Among 10 crystals of space group C2/c, one with a longitudinal speed of sound within 0.10 km/s of 3.43 km/s is sought. Calculations with SevenNet-l3i5 in SevenNet are run for one candidate at a time. Earlier calculations give the volume per atom for every candidate, as listed here.

```
candidate  volume per atom (Å³)
MgTeH2O5                  12.41
CdSi2SnO6                 13.37
NiP2                      14.81
BaS2                      30.42
Mn5B2                      9.40
LuYSi2O7                  13.06
Sr3Si2Sb4                 32.72
LuTiSi2O7                 12.04
Zr2HfN3                   12.06
CaCdSi2O6                 12.74
```

Within crystals of space group C2/c, earlier results point to a lower longitudinal speed of sound for those with a larger volume per atom, in most cases. This serves as a guide in the search.

1. For NiP2, the first candidate, the result is 6.49 km/s.
2. Since the value is above the target, a candidate with a larger volume per atom is chosen: Sr3Si2Sb4, at 32.72 Å³. Its result is 3.28 km/s.
3. Following a straight line through the previous two results, a volume per atom of about 31.88 Å³ should hit the target. The candidate nearest to that is BaS2 (30.42 Å³), giving 3.42 km/s.

Here the search is complete. This is the crystal that matches 3.43 km/s.